## Volume per atom of NiPtGe2 (P2_1/m) as a function of biaxial strain in the (001) plane

A target volume per atom of 15.31 Å³, with a tolerance of 0.01 Å³, is set for NiPtGe2 (P2_1/m). The required biaxial strain in the (001) plane is located by calculations with MACE-MPA-0 in MACE. Only the settings -1.5, -0.75, 0, +0.75 and +1.5 % are available for runs.

The search is started at 0 %, where 15.41 Å³ is obtained. The value obtained so far is too high. Since stretching a crystal usually gives it more volume, -1.5 % was run next, and 15.31 Å³ was obtained. With this, 15.31 Å³ is reached within the tolerance, and no further setting is tried.